I want to find the biaxial strain in the (001) plane at which Nb2C (Pnma) has a mean nearest-neighbour distance of 2.182 Å, within 0.001 Å. For this, I run PBEsol calculations in GPAW. I can run the calculations only at the following settings: 0, +0.75, +1.5 and +2.25 %.

Run 1 is at +0.75 %. It gives 2.170 Å. The last run left the value too low. Given that stretching a crystal usually moves its atoms apart, the next setting should be +1.5 %. With it I get 2.176 Å. A straight line through the last two runs reaches the target at about +2.25 %. The nearest available setting is +2.25 %, which gives 2.182 Å. That meets the target of 2.182 Å within the tolerance, and the search ends after three runs.